**Finding the strain along [001] under uniaxial stress at which MnCu5 (P2/m) has the wanted density**

For MnCu5 (P2/m), the task is to tune the strain along [001] under uniaxial stress until the density is 8.227 g/cm³, within 0.005 g/cm³. Each setting is calculated with MACE-MPA-0 in MACE 0.3.16. Only the settings 0, +0.75, +1.5 and +2.25 % are available for runs.

At 0 %, the starting point, the result is 8.291 g/cm³. Our current value was too high. Physics helps here: stretching a crystal usually lowers its density. That fixes the side of the next setting, +1.5 %, and the run there gave 8.228 g/cm³. That meets the target of 8.227 g/cm³ within the tolerance, which ends the search after two runs.